# Tuning the uniaxial stress of ZrPt4MoSi6 (Pm) through the strain along [001] under uniaxial stress

The aim of this part of the work was to locate the strain along [001] under uniaxial stress for which the uniaxial stress of ZrPt4MoSi6 (Pm) equals -2.6 GPa within a tolerance of 0.3 GPa. The calculations were carried out with PBEsol in VASP. Since runs are possible only at -1.5, -0.75, +0.75 and +1.5 %, the answer is restricted to these values.

Starting at -1.5 %, we obtain -3.3 GPa. It is known that more stretching needs more tensile stress. As the current result was too low, this pointed to +0.75 % as the next setting, and the run there gave 1.6 GPa. As the target is bracketed by -1.5 % and +0.75 %, we next calculated at -0.75 %, which lies between them, and found -1.6 GPa. The search ended without a suitable setting. The results for the neighbouring settings -1.5 % and -0.75 % bracket the target of -2.6 GPa, but neither lies within the tolerance. The closer of the two is -1.5 %, at -3.3 GPa, and linear interpolation between them places the target at about -1.19 %.